The minimum direct gap of GaSe (P6_3/mmc) was calculated with VASP at the PBE+D3(BJ) level for several values of the biaxial strain in the (0001) plane, until a value of 0.60 eV was reached within 0.03 eV. The search is limited to the values -1, 0, +1 and +2 %, at which calculations can be performed.

A first run at 0 % gave 0.84 eV. The first result is above the target, so a second point at -1 % was calculated to find the direction of change. A value of 1.07 eV was obtained. The target is reached at about +1.0 % according to a straight line through the last two results. At +1 %, the closest available setting, 0.61 eV was found. With this value, the target is reproduced within the tolerance, and the search was terminated.